### Screening crystals of space group R-3m that contain selenium by elastic constant C12

We search 8 crystals of space group R-3m that contain selenium for an elastic constant C12 of 25.2 GPa within 0.7 GPa, calculating each candidate separately with LDA in CP2K 2026.2. From earlier calculations, the formation energy of every candidate is known:

\begin{tabular}{lr}
\hline
candidate & formation energy (eV/atom) \\
\hline
Sc2Se3 & -1.7348 \\
Y2Se3 & -1.8753 \\
GeBi2Se4 & -0.0783 \\
CdPbSe2 & -0.4775 \\
La2Se3 & -1.8479 \\
In2Se3 & -0.4992 \\
Ge2SeS & -0.2743 \\
SnSb2Te2Se2 & -0.1213 \\
\hline
\end{tabular}

This trend holds for crystals of space group R-3m that contain selenium in earlier results: as the formation energy gets higher, the elastic constant C12 mostly gets higher. It guides which candidate comes next. GeBi2Se4 comes first and gives an elastic constant C12 of 34.8 GPa. Since the value is too high, we move to a lower formation energy and calculate In2Se3 (-0.4992 eV/atom), which yields 40.2 GPa. The result for In2Se3 moves away from the target, against the rule of thumb, so the formation energy is not all that counts. To bring the value down, the next candidate is La2Se3, with a lower formation energy of -1.8479 eV/atom. It gives 24.6 GPa. That matches the target of 25.2 GPa within the tolerance, and the search ends after three runs.